Which of the films that contain aluminium has the wanted band gap

Among 15 films that contain aluminium, the question is which has a band gap of 1.561 eV, within 0.090 eV. To answer it, candidates are calculated in turn with r2SCAN in the unnamed code.

Previous calculations provide the mean nearest-neighbour distance of each candidate. They are listed in the table below.

```
candidate          crystal structure                    film  mean nearest-neighbour distance (Å)
AlCoAg(110)                     I4mm                  10.2 Å                                 2.46
AlGaInAs3(10-10)              P6_3mc                   3.5 Å                                 2.43
KAlClF3(100)                       –  7 Å, Cl at the surface                                 1.94
Al2In2S5O(100)                    C2                  13.6 Å                                 2.22
AlBSb2(11-20)                    R3m                   4.0 Å                                 2.31
AlGa2SbAs2(11-20)               P3m1                   8.2 Å                                 2.47
Zr2AlC(10-10)               P6_3/mmc                  11.4 Å                                 2.41
Al3As2P(11-20)                  P3m1                   7.9 Å                                 2.38
AlCuO2(10-10)               P6_3/mmc                  12.3 Å                                 1.85
AlCuAg(100)                     Imm2                   4.5 Å                                 2.57
Al2NiCu(110)                  P4/mmm                  10.2 Å                                 2.47
Al5Ni2Cu3(010)                    Cm                   8.0 Å                                 2.42
TiAlCoIr(110)                      –  8 Å, Ti at the surface                                 2.50
Al2Ga2AsP3(010)                   Cm                   3.9 Å                                 2.30
Al3Ag(110)                      P2/c                  14.3 Å                                 2.75
```

For films that contain aluminium, previous results suggest a simple guide: where the mean nearest-neighbour distance is larger, the band gap is mostly smaller. The candidates are picked with this in mind.

1. For Al3Ag(110), the first candidate, the calculated band gap is 0.000 eV.
2. Since the result lies below the target, we turn to a crystal with a smaller mean nearest-neighbour distance. This is AlCuAg(100), at 2.57 Å, and it gives 0.000 eV.
3. The result falls short, and the next choice is Al3As2P(11-20), whose mean nearest-neighbour distance of 2.38 Å is smaller. It yields 1.590 eV.

This crystal is the one that was looked for, so the search ends here.